## Finding the biaxial strain in the (0001) plane at which In5Sb4As (R3m) reaches a target mean nearest-neighbour distance

We sought the biaxial strain in the (0001) plane at which the mean nearest-neighbour distance of In5Sb4As (R3m) reaches 2.791 Å, within 0.001 Å, using PBEsol calculations in VASP. Only the settings 0, +1.5, +3 and +4.5 % are accessible in the present set of runs.

Starting from +4.5 %, we obtain 2.795 Å. At this stage the result was too high. It is known that stretching a crystal usually moves its atoms apart, so +1.5 % was chosen next, giving 2.781 Å. The linear estimate from the last two runs is about +3.6 %. Choosing the nearest setting, +3 %, gives 2.789 Å. Between the adjacent settings +3 % and +4.5 % the result passes through the target of 2.791 Å, yet neither falls within the tolerance. +3 % gives the nearest value, 2.789 Å. Interpolating linearly, the target would be met at about +3.5 %.

For completeness, the table below gives every run described above in chronological order.

<table>
<tr><th>strain (%)</th><th>mean nearest-neighbour distance (Å)</th></tr>
<tr><td>4.5</td><td>2.795</td></tr>
<tr><td>1.5</td><td>2.781</td></tr>
<tr><td>3</td><td>2.789</td></tr>
</table>